# Selecting from crystals that contain magnesium on the basis of volume per atom

Here 10 crystals that contain magnesium are searched for a volume per atom of 14.77 Å³, within 0.60 Å³, with one candidate at a time calculated by PBEsol in the unnamed code. The table below lists the mean atomic mass, already known, for each candidate.

<table>
<tr><th>candidate</th><th>structure</th><th>mean atomic mass (u)</th></tr>
<tr><td>Mg2MnZnO4</td><td>P4mm</td><td>29.12</td></tr>
<tr><td>Mg5ZnS6</td><td>P4/mmm</td><td>31.61</td></tr>
<tr><td>Ca2MgN2</td><td>Cc</td><td>26.49</td></tr>
<tr><td>Mg4CdSe4S</td><td>Imm2</td><td>55.76</td></tr>
<tr><td>Li4MgZnSiGeO8</td><td>Pm</td><td>21.63</td></tr>
<tr><td>MgMoF6</td><td>R-3</td><td>29.28</td></tr>
<tr><td>Mg3BiSb</td><td>P3m1</td><td>80.73</td></tr>
<tr><td>Mg2CdHg2Te5</td><td>C222</td><td>120.02</td></tr>
<tr><td>MgTiN2</td><td>P3m1</td><td>25.05</td></tr>
<tr><td>MgHfSe3</td><td>R-3</td><td>87.94</td></tr>
</table>

Earlier results for crystals that contain magnesium show that those with a higher mean atomic mass mostly have a larger volume per atom, which guides the choice among these candidates.

1. Calculated first, Mg3BiSb gives 26.64 Å³.
2. Too high a result calls for a lower mean atomic mass, and Mg5ZnS6, with 31.61 u, gives 17.13 Å³.
3. That is too high, so a crystal with a lower mean atomic mass comes next: Li4MgZnSiGeO8, whose mean atomic mass is 21.63 u. It gives 10.45 Å³.
4. On a straight line through the two latest results, the target lies near a mean atomic mass of 28.08 u. Among the remaining candidates, Mg2MnZnO4 (29.12 u) is closest and yields 9.77 Å³.
5. Against expectation, Mg2MnZnO4 led away from the target, so factors besides the mean atomic mass matter. The search continues nonetheless. With the result below the target, MgMoF6 is chosen for its higher mean atomic mass of 29.28 u. It gives 15.15 Å³.

Since this is within the tolerance of the target value, this crystal is the one that was looked for, found after five runs.